Selecting from crystals of space group I-4m2 that contain phosphorus a crystal with a chosen volume per atom

Calculations with PBEsol in VASP 6.6.1 are used to find which of 11 crystals of space group I-4m2 that contain phosphorus has a volume per atom of 27.792 Å³, within 0.200 Å³. They are made for one candidate at a time.

The following table lists the known mean atomic mass of every candidate.

```json
[
  {"candidate": "Ga5As4P", "mean atomic mass (u)": 67.93},
  {"candidate": "GaIn4As4P", "mean atomic mass (u)": 85.97},
  {"candidate": "Ga3Sb2P", "mean atomic mass (u)": 80.61},
  {"candidate": "Al3Sb2P", "mean atomic mass (u)": 59.24},
  {"candidate": "Al3As2P", "mean atomic mass (u)": 43.63},
  {"candidate": "Al3SbP2", "mean atomic mass (u)": 44.11},
  {"candidate": "Al3AsP2", "mean atomic mass (u)": 36.30},
  {"candidate": "B3Sb2P", "mean atomic mass (u)": 51.15},
  {"candidate": "In5As2P3", "mean atomic mass (u)": 81.69},
  {"candidate": "GaIn2P3", "mean atomic mass (u)": 65.38},
  {"candidate": "In5As4P", "mean atomic mass (u)": 90.48}
]
```

In earlier results for crystals of space group I-4m2 that contain phosphorus, the crystals whose mean atomic mass is higher mostly have a volume per atom that is larger. This trend guides the choice.

First we calculate Ga5As4P, which gives 22.136 Å³.

The value falls short, so we pick In5As4P, whose mean atomic mass is higher at 90.48 u. It yields 27.683 Å³.

This crystal is therefore the one we were looking for.